Among 13 films that contain selenium, one with an ionisation energy of 6.10 eV to within 0.06 eV is sought. Candidates are calculated one after another, using revTPSS in VASP. The crystal structures had been relaxed beforehand with PBEsol. The candidates and their band gap, known from earlier calculations, are as follows.

```json
[
  {"candidate": "LaCuSeO(100)", "crystal structure": "P4/nmm", "film": "8.0 Å", "band gap (eV)": 1.48},
  {"candidate": "Ge5Te2Se2S(010)", "crystal structure": "Cm", "film": "8.0 Å", "band gap (eV)": 0.53},
  {"candidate": "LiInSe2(110)", "crystal structure": "I-42d", "film": "8.4 Å", "band gap (eV)": 2.10},
  {"candidate": "CdHgTeSe(11-20)", "crystal structure": "R3m", "film": "8.9 Å", "band gap (eV)": 1.16},
  {"candidate": "GeSn2Te2Se(11-20)", "crystal structure": "P3m1", "film": "8.5 Å", "band gap (eV)": 0.61},
  {"candidate": "Cd3Te2Se(10-10)", "crystal structure": "–", "film": "12 Å, Se at the surface", "band gap (eV)": 1.39},
  {"candidate": "Zn2SeO(110)", "crystal structure": "–", "film": "8 Å, O at the surface", "band gap (eV)": 0.68},
  {"candidate": "Zn2SeS(11-20)", "crystal structure": "P3m1", "film": "7.8 Å", "band gap (eV)": 2.69},
  {"candidate": "ZnSe(110)", "crystal structure": "–", "film": "10 Å, Se at the surface", "band gap (eV)": 2.06},
  {"candidate": "Zn2TeSe(110)", "crystal structure": "–", "film": "8 Å, Te at the surface", "band gap (eV)": 1.89},
  {"candidate": "ZnBe3Cd2Te3Se3(10-10)", "crystal structure": "P31m", "film": "6.1 Å", "band gap (eV)": 2.17},
  {"candidate": "Zn5Se3S2(110)", "crystal structure": "–", "film": "10 Å, S at the surface", "band gap (eV)": 2.02},
  {"candidate": "Zn3Cd2Se2S3(11-20)", "crystal structure": "R3m", "film": "8.0 Å", "band gap (eV)": 2.22}
]
```

The selection relies on a trend seen in earlier results for films that contain selenium: a larger band gap mostly accompanies a higher ionisation energy.

The first calculation, for Zn2TeSe(110), gives 5.05 eV. As the result lies below the target, Zn2SeS(11-20) is chosen next for its larger band gap of 2.69 eV. It yields 6.05 eV. This lies within the tolerance, which identifies this crystal as the one sought.